At what pressure does the volume per atom of CuRh2Se4 (spinel) come to 17.31 Å³ (within 0.10 Å³)? To find out, we ran PET-OMAD-S calculations in UPET. Only a fixed set of settings is available for runs, namely 0, 5, 10, 15 and 20 GPa.

The first result, at 0 GPa, is 19.03 Å³. So far the result is too high. The physics helps here: pressure lowers the volume per atom. Following that, we go to 5 GPa, which gives 18.17 Å³. Drawing a straight line through the last two results puts the target near 10.0 GPa. We run the closest setting, 10 GPa, and get 17.53 Å³. We are closer but not yet there, so the next run goes further, to 15 GPa. It gives 17.00 Å³. Neither 10 GPa nor 15 GPa gets within the tolerance, even though the target of 17.31 Å³ lies between their results and no other setting sits between them. 10 GPa comes closest with 17.53 Å³. Drawing a straight line between the two results gives about 12.1 GPa for the target.